**Using strain along [0001] under uniaxial stress to steer Mg6ZnO7 (R-3m) toward a chosen uniaxial stress**

The aim is to find the strain along [0001] under uniaxial stress at which Mg6ZnO7 (R-3m) has a uniaxial stress of 2.3 GPa, to within 0.4 GPa. The runs use rigid-ion Morse in LAMMPS. Only the settings -1.6, -0.8, +0.8 and +1.6 % are available, so the search is limited to these values.

First setting: -0.8 %. Result: -2.1 GPa.

Our value is too low, and more stretching needs more tensile stress. The search therefore moves to +0.8 %, where we get 2.1 GPa.

This meets the target of 2.3 GPa within the tolerance. The search is complete.